### Which of the crystals that contain oxygen has the required density?

Which of 13 crystals that contain oxygen has a density of 8.287 g/cm³, to within 0.200 g/cm³? The density is calculated with PET-OMat-S in UPET, one candidate at a time.

The table lists the candidates together with their mean atomic masses, which are already known.

| candidate | structure | mean atomic mass (u) |
|---|---|---|
| Ba3ZrTi2O9 | Cmm2 | 49.53 |
| ZrHfSiGeO8 | I-4m2 | 41.54 |
| FeRuBi2O6 | R3 | 67.09 |
| MgCuMo2O8 | P2 | 33.98 |
| Zn5CdO6 | P3m1 | 44.61 |
| Si2GeO6 | C2 | 24.98 |
| SrHfO3 | Cmcm | 62.82 |
| MoSe2O9 | P-3m1 | 33.16 |
| MgHfO3 | R3c | 50.16 |
| Li2O | Pn-3m | 9.96 |
| MgOsO3 | R-3 | 52.51 |
| Hf2NbVO8 | Pmm2 | 52.40 |
| Ca2ScVO6 | P4/mmm | 27.20 |

In earlier results for crystals that contain oxygen, those with a higher mean atomic mass have mostly had a higher density, so we choose candidates with this in mind.

We begin with Ba3ZrTi2O9, and its density is found to be 5.846 g/cm³. The result is below the target. The next candidate should have a higher mean atomic mass, and FeRuBi2O6, at 67.09 u, gives 8.417 g/cm³. This is the crystal that meets the target of 8.287 g/cm³, and we stop after two runs.